A search over crystals of three elements for a chosen mean nearest-neighbour distance

Which of 13 crystals of three elements has a mean nearest-neighbour distance of 2.9047 Å, give or take 0.0400 Å? To answer this, we calculate the mean nearest-neighbour distance of one candidate after another, using optB88-vdW in CP2K. For each candidate we already know the mean atomic mass, as listed below.

| candidate | structure | mean atomic mass (u) |
|---|---|---|
| SiSnPb4 | P3m1 | 163 |
| Sc2AlN3 | Immm | 26 |
| ZrTi3N4 | R-3m | 36 |
| PdRuGe2 | Pmc2_1 | 88 |
| Re2TeSe3 | P3m1 | 123 |
| AlGa4Sb5 | R3m | 91 |
| Ge3I5Br | P3m1 | 104 |
| HfSiS | P4/nmm | 80 |
| Ti3GeO8 | C222 | 29 |
| CuSbTe2 | R3m | 110 |
| ZrWSe4 | P2/m | 98 |
| In2AsP | R3m | 84 |
| CsLaS2 | R-3m | 84 |

Earlier results for crystals of three elements show that those with a higher mean atomic mass mostly have a larger mean nearest-neighbour distance, and we use this to guide the choice of candidates.

We begin the search with AlGa4Sb5, obtaining a mean nearest-neighbour distance of 2.7047 Å. Since we are below the target, the next candidate should have a higher mean atomic mass. We choose CuSbTe2, whose mean atomic mass is 110 u, and get 2.7346 Å. That falls short of the target, so we move to Re2TeSe3, which has a higher mean atomic mass of 123 u. The calculation gives 2.5774 Å. Contrary to the rule of thumb, Re2TeSe3 takes us further from the target. Clearly the mean atomic mass does not decide everything, and the search goes on. Because the value is below the target, we look for a higher mean atomic mass and take SiSnPb4 (163 u). Its result is 2.8803 Å. With this result the search is over, because this crystal is the one being sought.